Using UPET 0.3.1 with PET-MAD-S 1.6, runs for Ni3C (Pnma) at different values of strain along [001] under uniaxial stress are made until the volume per atom comes within 0.006 Å³ of 9.166 Å³. Runs can be done at 0, +1.2, +2.4 and +3.6 % only.

Run 1, at 0 %, comes out at 9.050 Å³. Because stretching a crystal usually gives it more volume, a value that is too low means stepping toward +1.2 %. Result: 9.087 Å³. The target should fall at about +3.8 %, going by a straight line through the last two runs. +3.6 % is the nearest available choice and gives 9.165 Å³. This meets the tolerance. Search finished.